Finding the strain along [110] under uniaxial stress at which ScN (rock salt) has the volume per atom we want

Take ScN (rock salt). We change its strain along [110] under uniaxial stress until the volume per atom is 11.02 Å³, within 0.01 Å³. The calculations are PBEsol, done in VASP. Nothing between the listed points is computed. The available settings are -2.4, -1.6, -0.8 and 0 %.

First try: 0 %. That gives 11.18 Å³. Right now we are too high. From physics, stretching a crystal usually gives it more volume. So the next run should use -1.6 %. That run gives 11.07 Å³.

Draw a straight line through the last two runs. It hits the target at about -2.33 %. The nearest setting we can use is -2.4 %, and it gives 11.02 Å³. This is close enough. The run at -2.4 % gives 11.02 Å³. The search needed three runs.